The biaxial strain in the (0001) plane at which BeCdSeS (P3m1) attains a density of 4.953 g/cm³, within 0.010 g/cm³, is sought through calculations with PBEsol in VASP. Results are available solely for -3.6, -2.4, -1.2 and 0 %.

At 0 % the result is 4.696 g/cm³.

The value so far is too low. Since stretching a crystal usually lowers its density, the next run uses -1.2 %, which gives 4.780 g/cm³.

A straight line through the last two runs reaches the target at about -3.7 %, and the nearest available setting, -3.6 %, gives 4.959 g/cm³.

The target is reached at -3.6 %, with 4.959 g/cm³, after three runs.

The runs described above are listed below in the order performed.

| strain (%) | density (g/cm³) |
|---|---|
| 0 | 4.696 |
| -1.2 | 4.780 |
| -3.6 | 4.959 |